Using PBEsol in VASP, I looked for the biaxial strain in the (0001) plane that brings the mean nearest-neighbour distance of Zr3N (R-3c) to 2.2342 Å, to within 0.0008 Å. I should say that runs are possible at -2.25, -1.5, -0.75 and 0 % and at nothing in between.

I started at 0 %, which gave 2.2449 Å. The value so far is too high. Since stretching a crystal usually moves its atoms apart, the next setting belongs on the side that corrects this, so I tried -0.75 %, which gives 2.2405 Å. Drawing a straight line through the last two results puts the target at roughly -1.82 %. The closest setting I could use was -1.5 %, and it gave 2.2363 Å. That step went the right way but not far enough, so the next run was at -2.25 %, further on. It gave 2.2323 Å. The closest result comes from -2.25 %, at 2.2323 Å, and it still lies outside the tolerance. The target of 2.2342 Å sits between the results for -2.25 % and -1.5 %, two neighbouring settings, and a straight line between those results would reach it at about -1.89 %.